On the effective hole mass of crystals of space group Cm that contain nitrogen and the choice of a crystal with a set value

Among 11 crystals of space group Cm that contain nitrogen, a crystal with an effective hole mass of 1.39 mₑ, within 0.05 mₑ, was sought by calculating the effective hole mass of one candidate after another with PBEsol in VASP 6.6.1.

The band gap of each candidate is known from earlier calculations and is listed in the following table.

```
candidate    band gap (eV)
YAl3P3N                1.1
SiGe3Sn2N8             1.1
Y3Ga3In2N8             1.1
Y3ScGa2N6              1.7
MgSi2SnN4              0.8
Y3Al5N8                1.8
B5P4N                  0.7
Y2Al3BN6               2.0
Y3AlSi6N8O6            2.3
Y2Sc2AlInN6            0.7
YAl3Ga2N6              2.4
```

Earlier results for crystals of space group Cm that contain nitrogen show that those with a larger band gap mostly have a larger effective hole mass, and this trend guided the choice. A calculation for MgSi2SnN4, the first candidate, yields 0.94 mₑ. This is too low, so a crystal with a larger band gap is taken next: YAl3P3N, with a band gap of 1.1 eV. It gives 0.48 mₑ. The value for YAl3P3N departs from the expected trend, and the band gap is therefore not all that counts. As the value is below the target, Y2Al3BN6 is chosen next for its larger band gap of 2.0 eV, and it gives 1.39 mₑ. This crystal is therefore the one that was sought, and the search ended there.